Calculations with r2SCAN in VASP were used to establish the biaxial strain in the (001) plane at which TiTaO4 (P-42_1m) attained a volume per atom of 11.18 Å³, with a tolerance of 0.01 Å³. The grid of settings comprised -2.25, -1.5, -0.75 and 0 % only.

At 0 %, the initial calculation yielded 11.35 Å³. The run so far had given a value that was too high. The next setting, -0.75 %, was taken on the side indicated because stretching a crystal usually gives it more volume. It yielded 11.26 Å³.

According to a linear estimate based on the last two runs, the target lay at about -1.42 %. The next run was therefore made at -1.5 %, giving 11.18 Å³. The value was within the tolerance, and the search was complete after three runs.